Which of 10 crystals that contain nitrogen has a band gap of 1.5 eV, within 0.2 eV? The band gap is calculated for one candidate at a time, with G0W0@PBE in VASP 6.6.1. Prior to these calculations, all structures were relaxed with PBEsol. The following table gives the known mean atomic mass of each candidate.

```
candidate   structure  mean atomic mass (u)
Ga3InN4         P-4m2                 47.50
ScBN2          Pmn2_1                 20.95
AlIn3N4            Pm                 53.43
Sr2TiBr2N2     I4/mmm                 58.70
AlGaB2N4         P3m1                 21.79
Ga3AlN4          P3m1                 36.52
RbN3           P4/mmm                 31.87
GaAlN2         Pmc2_1                 31.18
Al5InN6          P3m1                 27.81
YAlInN3          P2_1                 45.45
```

In the earlier results for crystals that contain nitrogen, the band gap was mostly smaller for crystals whose mean atomic mass is higher. This trend guided the order in which candidates were examined.

1. The search begins with Sr2TiBr2N2, which gives 1.0 eV.
2. A crystal with a lower mean atomic mass is required, as the last value is too low. AlIn3N4, whose mean atomic mass is 53.43 u, yields 0.9 eV.
3. Against expectation, AlIn3N4 gives a value further from the target. The mean atomic mass thus does not account for everything, and further candidates are calculated. With the result too low, Ga3InN4 is taken next, as its mean atomic mass of 47.50 u is lower. It gives 1.6 eV.

The target of 1.5 eV is matched within the tolerance by this crystal, and the search was closed after three runs.